The question was at which strain along [0001] under uniaxial stress the uniaxial stress of Co6WMo (P-6m2) would be 4.348 GPa, with a tolerance of 0.900 GPa. It was answered by runs with PBE in VASP. The runs were restricted to the following settings: -2, -1, +1 and +2 %.

The first run, at -1 %, gave -4.567 GPa. The result up to this point was too low. Because more stretching needs more tensile stress, the setting was changed to +2 %. This gave 8.343 GPa. From the last two runs, a linear estimate placed the target at roughly +1.1 %. The nearest setting available was +1 %, which gave 4.301 GPa. The target of 4.348 GPa was thereby met within the tolerance, and the search ended after three runs.